Among 16 crystals of two elements, we seek one whose density equals 6.17 g/cm³ within 0.30 g/cm³, evaluating the candidates one after another with LDA in VASP. The table below gives the known mean atomic mass of each candidate.

```json
[
  {"candidate": "Ta2H (P-4m2)", "mean atomic mass (u)": 121.0},
  {"candidate": "TaSe2 (CdI2 type)", "mean atomic mass (u)": 113.0},
  {"candidate": "LaH3 (Fm-3m)", "mean atomic mass (u)": 35.5},
  {"candidate": "TiH (rock salt)", "mean atomic mass (u)": 24.4},
  {"candidate": "NaF (zinc blende)", "mean atomic mass (u)": 21.0},
  {"candidate": "MoTe2 (Pmn2_1)", "mean atomic mass (u)": 117.0},
  {"candidate": "NiSi (P2_13)", "mean atomic mass (u)": 43.4},
  {"candidate": "PtTe (R-3m)", "mean atomic mass (u)": 161.3},
  {"candidate": "InF3 (R-3c)", "mean atomic mass (u)": 43.0},
  {"candidate": "LaF3 (P6_3/mmc)", "mean atomic mass (u)": 49.0},
  {"candidate": "CsI (CsCl type)", "mean atomic mass (u)": 129.9},
  {"candidate": "ZnNi (P4/mmm)", "mean atomic mass (u)": 62.0},
  {"candidate": "AlCu3 (P6_3/mmc)", "mean atomic mass (u)": 54.4},
  {"candidate": "TlBr (CsCl type)", "mean atomic mass (u)": 142.1},
  {"candidate": "TaO2 (P4_2/mnm)", "mean atomic mass (u)": 71.0},
  {"candidate": "Ti3Si (P6_3/mmc)", "mean atomic mass (u)": 42.9}
]
```

The choice of candidates was guided by earlier results for crystals of two elements, in which a higher mean atomic mass mostly came with a higher density. For the first candidate, Ti3Si, the calculation gives 4.86 g/cm³. With the result too low, the search moves to AlCu3, whose mean atomic mass of 54.4 u is higher, and obtains 7.79 g/cm³. From the last two results, a linear estimate suggests a mean atomic mass of about 48.0 u. Among the remaining crystals, LaF3 (49.0 u) lies nearest and gives 6.29 g/cm³. The search thus ends with this crystal as the one that was sought.